This search targets a mean nearest-neighbour distance of 2.0695 Å (within 0.0005 Å) for W2N3 (P6_3/mmc), varying the pressure. All runs use rVV10 in the unnamed code. Runs can be performed at 0, 1.5, 3, 4.5 and 6 GPa, but not at any intermediate setting.

We start at 0 GPa, which gives 2.0734 Å. The result so far is too high. Since pressure usually brings the atoms closer together, we move to 3 GPa, which gives 2.0687 Å.

The target lies between the results at 0 GPa and 3 GPa, so we try 1.5 GPa in between, which gives 2.0710 Å. The target of 2.0695 Å lies between the results for 1.5 GPa and 3 GPa, which are neighbouring settings, but neither is within the tolerance. The closest is 3 GPa, with 2.0687 Å. A straight line between the two results reaches the target at about 2.5 GPa.